### A search of crystals that contain oxygen for a chosen band gap

The question is which of 11 crystals that contain oxygen has a band gap of 0.68 eV, within 0.10 eV. The band gap is calculated with PBE in GPAW with local orbitals, one candidate at a time. Atomic positions and cells were taken from a prior relaxation with PBEsol. Already known for all of them, the mean atomic mass is shown in the following table.

| candidate | structure | mean atomic mass (u) |
|---|---|---|
| NbW3O8 | C222 | 64 |
| AlInO3 | R3c | 38 |
| MgZnCdO3 | P3m1 | 42 |
| Zn2GePbO6 | R3 | 51 |
| ZrGeO4 | Cmmm | 38 |
| LiBiO3 | R-3c | 53 |
| Al3GaO6 | Cm | 25 |
| IrWO4 | P-42_1m | 73 |
| MgSn2O5 | Cmcm | 43 |
| HfSi2PbO8 | I-4m2 | 47 |
| WMoO6 | Cmm2 | 47 |

Earlier results for crystals that contain oxygen point to a tendency for the band gap to be smaller when the mean atomic mass is higher, and the search makes use of this. The search opens with Al3GaO6, for which the result is 3.77 eV. To bring the result down, a crystal with a higher mean atomic mass is needed, and LiBiO3, with a mean atomic mass of 53 u, gives 0.62 eV. The value is close enough to the target of 0.68 eV, so the search ends with this crystal.